**Maximum zone-centre phonon frequency without LO shift of GaAs (wurtzite) as a function of biaxial strain in the (0001) plane**

Calculations with r2SCAN in the unnamed plane-wave code are used to find the biaxial strain in the (0001) plane that gives GaAs (wurtzite) a maximum zone-centre phonon frequency without LO shift of 262 cm⁻¹, with a tolerance of 1 cm⁻¹. Runs are available at -2.4, -1.2, 0, +1.2 and +2.4 % and at no intermediate or further settings.

The first run, at 0 %, gives 266 cm⁻¹. This is too high. Since one run does not show which direction to go, a second run is made at +2.4 %. It gives 258 cm⁻¹. From the last two runs, a linear estimate gives roughly +1.2 %. The next run is therefore at +1.2 %, the nearest possible setting, and gives 261 cm⁻¹. This is sufficiently close to the target of 262 cm⁻¹, so the search ends after three runs.